The question here is which pressure brings the lattice parameter c of Si5Ge (Imm2) to 5.392 Å within 0.007 Å, and we address it with PBEsol in VASP. Only the settings 0, 2, 4, 6 and 8 GPa were available for the calculations, and any answer must be drawn from them.

We begin at 0 GPa, which yields 5.466 Å. The value so far was too high. Because pressure usually shortens the lattice parameters, the next run used 4 GPa, which gave 5.392 Å. The value is therefore acceptable, and the search concludes after two runs in total.